# Tuning the mean nearest-neighbour distance of ZrO2 (P2_1/c) by thickness of a film with (010) faces

For ZrO2 (P2_1/c), the thickness of a film with (010) faces is adjusted until the mean nearest-neighbour distance comes to 2.0249 Å, within 0.0040 Å. The mean nearest-neighbour distance is calculated with PBE in the unnamed code. Runs are available only at 5.2, 7.9, 10.5 and 13.1 Å.

The first run, at 10.5 Å, gives 2.0450 Å. The value is above the target. The direction is not yet known. A second run at 13.1 Å gives 2.0553 Å. The last step went the wrong way. The next run is at 7.9 Å, on the other side. It gives 2.0273 Å. This meets the target. At 7.9 Å, the value is 2.0273 Å.